# Finding the biaxial strain in the (010) plane at which MoSiGe (Cmcm) has the required density

For MoSiGe (Cmcm), the biaxial strain in the (010) plane that gives a density of 7.950 g/cm³, within 0.030 g/cm³, is sought here with PET-MAD-S 1.6 in UPET 0.3.1. Calculations can be carried out only at the following settings: -2, -1, 0, +1 and +2 %.

The search starts at 0 %, which gives 7.708 g/cm³. Physically, stretching a crystal usually lowers its density. The value so far being too low, the next run uses -1 % and produces 7.837 g/cm³. A straight line through the last two runs reaches the target at about -1.9 %. The nearest available setting is -2 %, which gives 7.956 g/cm³. This meets the target of 7.950 g/cm³ within the tolerance, and no further runs are needed after three runs.